There are 8 crystals that contain hafnium. We need one with a band gap of 2.545 eV within 0.100 eV. Each candidate is run separately with LDA in VASP. The crystal structures were relaxed beforehand with PBEsol. Known mean atomic mass for all candidates:

```json
[
  {"candidate": "La2Hf2O7 (Fd-3m)", "mean atomic mass (u)": 67.89},
  {"candidate": "CsHfSb (P4/nmm)", "mean atomic mass (u)": 144.39},
  {"candidate": "HfW (CsCl type)", "mean atomic mass (u)": 181.17},
  {"candidate": "Sr3Zr2HfO9 (Cmmm)", "mean atomic mass (u)": 51.19},
  {"candidate": "Hf2TiSiO8 (P2)", "mean atomic mass (u)": 46.74},
  {"candidate": "Zr2HfGeO8 (Amm2)", "mean atomic mass (u)": 46.80},
  {"candidate": "Ba2Hf7S16 (R-3)", "mean atomic mass (u)": 81.48},
  {"candidate": "Cs2HfTiBr6 (P-3m1)", "mean atomic mass (u)": 97.16}
]
```

In earlier results for crystals that contain hafnium, mean atomic mass and band gap mostly move in opposite directions. A higher mean atomic mass points to a smaller band gap. The next candidate is picked on that basis.

First candidate: HfW. Its band gap is 0.000 eV. Too low. Next is a crystal with a lower mean atomic mass: Ba2Hf7S16, at 81.48 u. It gives 1.375 eV. The result is below target. We move to a lower mean atomic mass and pick Hf2TiSiO8 (46.74 u). Result: 2.591 eV. Hf2TiSiO8 gives 2.591 eV. This is within tolerance. Done in three runs.